Target: a mean nearest-neighbour distance of 2.449 Å for MoP (WC type), within 0.001 Å. Setting varied: strain along [0001] under uniaxial stress. Method: PBEsol in GPAW 26.7.0. Values are available at -0.8, 0, +0.8 and +1.6 %. Other settings have no entries.

Run 1 is at 0 %. The result is 2.440 Å.

The last value was too low. It is known that stretching a crystal usually moves its atoms apart. The next run therefore uses +0.8 %, and the result is 2.445 Å.

A linear estimate places the target at about +1.44 %. So the next run is at +1.6 %, which gives 2.449 Å.

The target is met within the tolerance. The search ends after three runs.